**Finding the biaxial strain in the (100) plane that gave Sr2TiRuO6 (I4/m) a set density**

Calculations with PBE in VASP were used to find the biaxial strain in the (100) plane that brought the density of Sr2TiRuO6 (I4/m) to 5.66 g/cm³, within 0.01 g/cm³. Only the settings -0.5, 0, +0.5 and +1 % were available for runs.

First run at 0 %: 5.69 g/cm³.

So far the result was too high. It is known that stretching a crystal usually lowers its density. On that basis +1 % was chosen next. It gave 5.62 g/cm³.

From a straight line through the last two points, the target lay at about +0.43 %. At +0.5 %, the nearest available setting, the result was 5.66 g/cm³.

That met the target within the tolerance. The search was closed after three runs.